Take FeNi9Pt2 (P4/mmm). Which biaxial strain in the (110) plane gives it a volume per atom of 11.45 Å³, to within 0.02 Å³? We'll find out by running PBEsol in VASP. Runs are possible at 0, +1, +2 and +3 %. That's the full list.

At 0 %, the result is 11.31 Å³. That's our starting point. The last value was too low. We know stretching a crystal usually gives it more volume. That tells us the side to search. +2 % is next, and it gives 11.61 Å³. Draw a straight line through the last two runs. It hits the target at about +0.9 %. The nearest setting we can use is +1 %. There we get 11.45 Å³. Close enough to 11.45 Å³. We can stop.